## Selection of crystals that contain carbon by density

The question was which of 12 crystals that contain carbon had a density of 13.252 g/cm³, within 0.200 g/cm³. The density was calculated for one candidate at a time with PET-OMat-S in UPET 0.3.1. For all candidates, the mean atomic mass was known beforehand:

```
candidate,structure,mean atomic mass (u)
Cr4GaSiC2,P-6m2,41.23
CsRbB2C14,Imm2,22.68
AlFe6SnC2,Fm-3m,50.48
PrMn3C2,P6/mmm,54.96
Zr5HfC2N4,Pm,59.55
V3CN2,C2/m,32.14
Ge4PbC5,R3m,55.78
Si3GeC2,Cc,30.15
NbSiSnC,Pmm2,62.93
TiWCN,P3,64.43
Hf2TaC3,P-3m1,95.66
TiRuCN,P3m1,43.74
```

Earlier results for crystals that contain carbon showed that those with a higher mean atomic mass mostly had a higher density, and this guided the choice of candidates.

Zr5HfC2N4 was calculated first. Its density was 7.993 g/cm³.

Too low. The search moved to a higher mean atomic mass and chose Hf2TaC3, at 95.66 u, which gave 13.194 g/cm³.

With this result the crystal sought was found, and no further candidates were calculated.